# Progress report: searching films that contain antimony for a chosen surface energy

The question is which of 11 films that contain antimony has a surface energy of 0.28 J/m², within 0.01 J/m². We calculate the surface energy with PET-OMAD-S in UPET, one candidate at a time. For each candidate, the mean nearest-neighbour distance is known from previous calculations, as listed below.

| candidate | crystal structure | film | mean nearest-neighbour distance (Å) |
|---|---|---|---|
| Ga2InSbAs2(11-20) | P3m1 | 6.3 Å | 2.511 |
| Al3GaSbAs3(010) | Cm | 8.1 Å | 2.464 |
| Al5SbAs3P(010) | Cm | 6.1 Å | 2.428 |
| Al2Ga3Sb4As(100) | Imm2 | 8.6 Å | 2.588 |
| PtSb2(10-10) | P-3m1 | 3.5 Å | 2.596 |
| In5Sb3As2(100) | I-4m2 | 4.6 Å | 2.686 |
| Ga5SbAs4(100) | Imm2 | 8.2 Å | 2.461 |
| InAlSb2(11-20) | R3m | 4.5 Å | 2.672 |
| Al2InSb3(010) | Imm2 | 6.7 Å | 2.682 |
| In6Sb5P(10-10) | P-3m1 | 7.3 Å | 2.828 |
| GeSb2Te2Se2(0001) | R-3m | 13.0 Å | 2.871 |

A useful guide comes from earlier results for films that contain antimony: where the mean nearest-neighbour distance is larger, the surface energy is mostly lower.

The search begins with Al2Ga3Sb4As(100), with a surface energy of 0.57 J/m². The result is above the target, which points to a crystal with a larger mean nearest-neighbour distance. Next is GeSb2Te2Se2(0001) (2.871 Å), giving 0.28 J/m². This is within the tolerance, so this crystal is the one sought.